## A search among crystals that contain molybdenum for a wanted value of formation energy

To find a formation energy of -0.287 eV/atom, within 0.040 eV/atom, among 13 crystals that contain molybdenum, I ran PBEsol calculations in GPAW for one candidate after another. Listed here is the volume per atom of each candidate, as obtained in earlier calculations.

\begin{tabular}{lr}
\hline
candidate & volume per atom (Å³) \\
\hline
WMoC (R3m) & 12.2 \\
Nb2MoCN2 (P3m1) & 10.5 \\
AlCuMo2O8 (P2) & 10.2 \\
WMoB4 (P-6m2) & 9.0 \\
VMoN2 (P-3m1) & 9.1 \\
WMoN2 (Imm2) & 10.0 \\
Mo3SiGe5 (C2) & 14.6 \\
NiRu2Mo (P-6m2) & 13.2 \\
FeMoBiP (P3m1) & 16.2 \\
HfNiMo (Imma) & 15.5 \\
HfMoS5 (Pmn2\_1) & 25.3 \\
W5Mo3 (R32) & 15.8 \\
FeMoP (Pnma) & 11.9 \\
\hline
\end{tabular}

As a guide, earlier results for crystals that contain molybdenum suggest that a larger volume per atom usually goes with a higher formation energy, and candidates are chosen on that basis.

Starting with WMoN2, the result is -0.421 eV/atom. Since the result is below the target, I chose a crystal with a larger volume per atom, namely Nb2MoCN2 (10.5 Å³), which gave -0.917 eV/atom. The rule of thumb failed for Nb2MoCN2, whose result lies further from the target. Clearly the volume per atom is not the only influence. Since the result is below the target, I chose a crystal with a larger volume per atom, namely HfNiMo (15.5 Å³), which gave -0.214 eV/atom. A linear estimate from the last two points places the target near a volume per atom of 15.0 Å³. The closest remaining candidate is Mo3SiGe5, at 14.6 Å³, which yielded -0.263 eV/atom. The target is met by Mo3SiGe5, with -0.263 eV/atom. In total, four runs were needed.